We look for the biaxial strain in the (110) plane at which Si3N4 (I-43d) has a band gap of 3.513 eV, within 0.040 eV. All runs use PBEsol in SIESTA 5.4.2. Only the settings -4.5, -3, -1.5 and 0 % are available for runs.

Starting at 0 % gives 3.854 eV. Since the first run, at an extreme setting, came out too high, settings on only one side are left. Next: -1.5 %, giving 3.738 eV. The last two runs, joined by a straight line, point to about -4.4 %. The nearest setting available is -4.5 %, which gives 3.391 eV. A linear estimate from the last two runs puts the target near -3.4 %. We run at -3 %, the closest available setting, and get 3.584 eV. Outcome: no suitable setting. The results for the neighbours -4.5 % and -3 % enclose 3.513 eV, both outside the tolerance. -3 % is closest, giving 3.584 eV. The line through both results meets the target at roughly -3.6 %.